Goal: a lattice parameter b of 6.080 Å for Ga2In4Sb3P3 (C2), within 0.005 Å, by adjusting the share of P replaced by As. Calculations: PBEsol, VASP. I have 0, 33.3, 66.7 and 100 % to choose from when setting up runs, and nothing in between.

I began with 66.7 % and got 6.150 Å. Since the result is too high and I could not yet tell which way to move, I tried 100 %: 6.186 Å. Drawing a straight line through the last two results puts the target near 2 %. So next is 0 %, giving 6.080 Å. This lies within the tolerance, which ends the search after three runs.